Which biaxial strain in the (0001) plane gives ZnGeO3 (R-3) a minimum optical phonon frequency of 133.12 cm⁻¹, within 0.70 cm⁻¹? We address this with PBEsol calculations in the unnamed plane-wave code. Calculations are available only at -2.4, -1.2, 0, +1.2 and +2.4 %.

The first run, at 0 %, gives 125.81 cm⁻¹. This value is too low. One run does not show the direction, so we try +2.4 %. It gives 118.87 cm⁻¹. Fitting a straight line to the last two points gives roughly -2.5 %. The nearest setting we can use is -2.4 %. It returns 133.17 cm⁻¹. With this result inside the tolerance, the search stops.